This section reports on a search for the thickness of a film with (010) faces at which TiW (Cmmm) attains a density of states near the Fermi level of 1.541 states/eV per atom, with a tolerance of 0.010 states/eV per atom. All runs use PBEsol in VASP 6.6.1. The runs are restricted to 4.5, 6.8, 9 and 11.3 Å, and no other settings are available.

The initial run was made at 11.3 Å and produced 1.378 states/eV per atom. The starting setting was the most extreme one available. Its value fell short of the target. Settings on the far side do not exist, so the search moved the other way. With 9 Å, the value is 1.417 states/eV per atom. As the last step did not go far enough, though in the right direction, the next setting was 6.8 Å. It produced 1.544 states/eV per atom. The search is therefore complete, having required three runs in total.

The runs described above are listed below in the order in which they were carried out.

```
thickness (Å)  DOS within 0.2 eV of the Fermi level (states/eV per atom)
11.3                                                               1.378
9                                                                  1.417
6.8                                                                1.544
```